**Mean nearest-neighbour distance across crystals that contain iron: a screening study**

The question is which of 10 crystals that contain iron has a mean nearest-neighbour distance of 2.0606 Å, within 0.0200 Å. The mean nearest-neighbour distance is calculated for one candidate at a time with PBE in VASP.

The following table gives the mean atomic mass of each candidate, which is already known.

```
candidate	mean atomic mass (u)
Fe2CoPt (Cmmm)	91.4
FeB (I4_1/amd)	33.3
SrFeSe2N (P4/mmm)	63.1
Fe2SO (R-3m)	39.9
Fe2CoCu (Cmmm)	58.5
HfFePdSi2 (I-4m2)	79.4
FeCuRe2 (Pmm2)	123.0
FeCo2Ni2 (I4/mmm)	58.2
Sr2FeNiO6 (P4/mmm)	38.6
Sr3Fe2CuO6 (P4/mmm)	44.5
```

In earlier results for crystals that contain iron, the mean nearest-neighbour distance is mostly larger where the mean atomic mass is higher. This is used to choose the next candidate.

1. Starting with Sr3Fe2CuO6, the calculation gives 2.1313 Å.
2. The value lies above the target, so the search turns to a lower mean atomic mass and takes Sr2FeNiO6, at 38.6 u. This gives 2.0607 Å.

That value lies close enough to 2.0606 Å, and this crystal ends the search after two runs.